For GaMo2C (P6_3/mmc), the density depends on the biaxial strain in the (11-20) plane. The aim is to find the setting that gives 8.741 g/cm³ within a tolerance of 0.020 g/cm³, and PET-OMat-S calculations in UPET 0.3.1 are used for this. Only a limited set of settings is available for the calculations, namely -3.6, -2.4, -1.2 and 0 %.

A first run is made at 0 %, and a value of 8.445 g/cm³ is obtained. The next setting is fixed by the observation that stretching a crystal usually lowers its density. As the present value is too low, the run is made at -2.4 %. It gives 8.660 g/cm³. The linear estimate from the last two runs is about -3.3 %. Since -3.6 % is the nearest available setting, it is chosen, and it gives 8.748 g/cm³. This is within the tolerance, and the search is ended.